At which biaxial strain in the (001) plane does BaNaZrBiO6 (F-43m) have an in-plane stress of -8.15 GPa, to within 0.70 GPa? We address this with PBE calculations in GPAW 26.7.0. The set of possible settings was limited to -2.4, -1.2, +1.2 and +2.4 %.

At +2.4 %, the calculation yields 6.46 GPa. The value obtained so far is too high. Since more stretching needs more tensile stress, the search moves to -1.2 %. This run gives -3.92 GPa. A straight line through the last two runs reaches the target at about -2.7 %. The nearest available setting is -2.4 %. It gives -8.38 GPa. The result is within the tolerance. No further runs are needed.